### Matching a required Debye temperature among crystals that contain gold

Of 10 crystals that contain gold, one is sought whose Debye temperature comes to 150.56 K, within 6.00 K. Each candidate is calculated in turn with PET-OMat-S in UPET. The mean atomic mass of each candidate is already known:

| candidate | mean atomic mass (u) |
|---|---|
| FeNi2Au (Pmma) | 93 |
| NiAuPdSn (P3m1) | 120 |
| InCuAu2Sn4 (P2/m) | 131 |
| HfGaAu (half-Heusler) | 148 |
| MnCuAuPt (Pmm2) | 128 |
| In3Au12Sb (Fmm2) | 177 |
| InAu2PdSb (P3m1) | 147 |
| Ag5Au4 (I4/mmm) | 147 |
| AuSn (NiAs type) | 158 |
| Y2MgAu2Sn (P3m1) | 119 |

For crystals that contain gold, earlier results link a higher mean atomic mass to a lower Debye temperature in most cases. The choice of the next candidate follows this trend.

Starting with FeNi2Au, the result is 307.98 K.

This is too high, so the next candidate has a higher mean atomic mass: HfGaAu, at 148 u. It gives 246.92 K.

The result is too high. A crystal with a higher mean atomic mass follows, In3Au12Sb at 177 u, and gives 116.25 K.

Since the value lies below the target, AuSn is chosen next for its lower mean atomic mass of 158 u. It yields 154.19 K.

The result lies within the tolerance, so this crystal is the one sought. The search took four runs.